The question is which of 13 crystals of space group R3m has a band gap of 1.720 eV, within 0.100 eV. We calculate the band gap for one candidate at a time, with r2SCAN+D3(BJ)-ATM in the unnamed code. Earlier calculations already give the volume per atom for every candidate. These values are collected in the following table.

| candidate | volume per atom (Å³) |
|---|---|
| GaInSbP | 27.02 |
| KClO3 | 15.76 |
| Al2GaIn2Sb5 | 31.18 |
| AlInCdO4 | 12.15 |
| GaSe | 24.73 |
| Al3InBAs5 | 21.95 |
| ZnGaAsS | 21.03 |
| Zn5Se2S3 | 20.58 |
| KLiNb2O6 | 12.66 |
| Zn3CdSiSnO8 | 11.13 |
| Al2InBAs4 | 21.76 |
| MoTeSe | 23.09 |
| Mg3ZnSiSnO8 | 10.37 |

Among crystals of space group R3m, a larger volume per atom mostly goes with a smaller band gap, as earlier results show. We use this to choose which candidate to calculate.

The first calculation, for AlInCdO4, gives 1.582 eV.

That is too low, so a crystal with a smaller volume per atom is next: Zn3CdSiSnO8, with a volume per atom of 11.13 Å³. It gives 1.786 eV.

This crystal is therefore the one we were looking for, and the search ends after two runs.